To find the biaxial strain in the (001) plane that brings the minimum optical phonon frequency of C (diamond) to 1283.20 cm⁻¹ (tolerance 4.00 cm⁻¹), we ran a series of PBEsol calculations in Quantum ESPRESSO 7.5. Only the settings -2, -1, +1 and +2 % are accessible in the present set of runs.

We started at -2 %, which gives 1345.38 cm⁻¹. +1 % was tried next, because the first run, made at the end of the range of settings, gave a value that was too high and left candidates on one side only. It gave 1284.37 cm⁻¹. The result agrees with the target of 1283.20 cm⁻¹ within the tolerance, so the search stopped here.